Question: which of 8 crystals of four elements has an elastic constant C13 of 76.7 GPa, within 3.0 GPa? The elastic constant C13 is calculated for one candidate at a time with PBE in the unnamed code. The table below lists the formation energy of each candidate, taken from earlier calculations.

| candidate | formation energy (eV/atom) |
|---|---|
| LaZr2CuO6 (P4/mmm) | −2.73 |
| ZnBe3Te3S (R3m) | −0.46 |
| AlGa2In2Sb5 (R3m) | −0.12 |
| La2FeCoSi2 (P-4m2) | −0.64 |
| Zn2CdHgS4 (P3m1) | −0.58 |
| Mg2HfSnO6 (R3) | −2.59 |
| Li4CuAgSb2 (R3m) | −0.44 |
| MgZn2Cd3O6 (P3m1) | −1.36 |

Guided by earlier results for crystals of four elements, where a higher formation energy mostly came with a lower elastic constant C13, the search picks candidates accordingly.

A first calculation for LaZr2CuO6 returns 112.8 GPa.

Next, MgZn2Cd3O6, picked for its higher formation energy of −1.36 eV/atom because the last value was too high. It returns 83.4 GPa.

That is too high, so a crystal with a higher formation energy is next: La2FeCoSi2, with a formation energy of −0.64 eV/atom. It gives 31.7 GPa.

After three runs, the search ends without a candidate. The guiding rule and the data collected place the required formation energy between −1.36 eV/atom and −0.64 eV/atom, and no remaining untried candidate lies there. Closest result: MgZn2Cd3O6, with 83.4 GPa.